### Locating a required electron affinity among films with (010) faces

Among 8 films with (010) faces, a crystal with an electron affinity of 4.797 eV, within 0.100 eV, is sought. Candidates are calculated one after another with PBE, using VASP. For each candidate, the band gap has already been calculated. The values are as follows.

```
candidate         crystal structure    film  band gap (eV)
Ga2SiGeO7(010)                   Cm  12.2 Å           1.90
In2Sb2Te5Se(010)                 Cm   6.4 Å           0.72
Ag2O3(010)                     Fdd2  12.9 Å           0.21
Na2LaLuS4(010)                 C2/m  10.1 Å           2.13
Si2P2O(010)                  Cmc2_1   9.5 Å           1.08
Ga3AsP2(010)                   Imm2   5.9 Å           0.29
Cs4RbF5(010)                   C2/m   6.4 Å           3.85
Si3Ge5C2(010)                    Cm   7.3 Å           0.33
```

Earlier results show a trend for films with (010) faces: those with a larger band gap mostly have a smaller electron affinity. Candidates are chosen with this in mind.

The first crystal taken up is In2Sb2Te5Se(010), and its electron affinity is found to be 4.308 eV. The result lies below the target. Moving to a smaller band gap, the next candidate is Si3Ge5C2(010) (0.33 eV), which gives 4.480 eV. Since the value falls short of the target, the next candidate should have a smaller band gap. The calculation for Ag2O3(010), whose band gap is 0.21 eV, gives 6.426 eV. Because the result lies above the target, the choice falls on a crystal with a larger band gap, namely Ga3AsP2(010) (0.29 eV). The calculated value is 4.833 eV. This lies within the tolerance, and the crystal is accordingly the one being looked for.